Calculations with PBEsol in VASP are used to find which of 11 crystals of two elements reaches a maximum atomic spin moment of 1.16 μB, within 0.10 μB. We go through the candidates one by one. The crystal structures were relaxed beforehand with PBE, a different method from the one used for these values.

The density of states near the Fermi level of each candidate has been calculated before. These results are collected below.

| candidate | structure | DOS within 0.2 eV of the Fermi level (states/eV per atom) |
|---|---|---|
| FeRh | CsCl type | 1.028 |
| VPt3 | Cu3Au type | 1.129 |
| Fe3Ni2 | I4/mmm | 0.660 |
| FeSi | NiAs type | 0.760 |
| TiIn | WC type | 1.309 |
| RuMo | CsCl type | 2.016 |
| FeGe | P6/mmm | 0.804 |
| Cr3S4 | C2/m | 0.402 |
| FeGe | P2_13 | 0.882 |
| Fe3Co2 | R-3m | 0.803 |
| CrNi3 | R-3m | 1.553 |

Among crystals of two elements, a higher density of states near the Fermi level has mostly gone with a smaller maximum atomic spin moment in earlier results. This helps us decide which candidate to try.

We begin with FeGe (P6/mmm). Its maximum atomic spin moment comes out as 1.42 μB.

That is too high, so next we pick a crystal with a higher density of states near the Fermi level: FeGe (P2_13), at 0.882 states/eV per atom. It gives 1.16 μB.

The result lies within the tolerance, so we have found the crystal we wanted after two runs.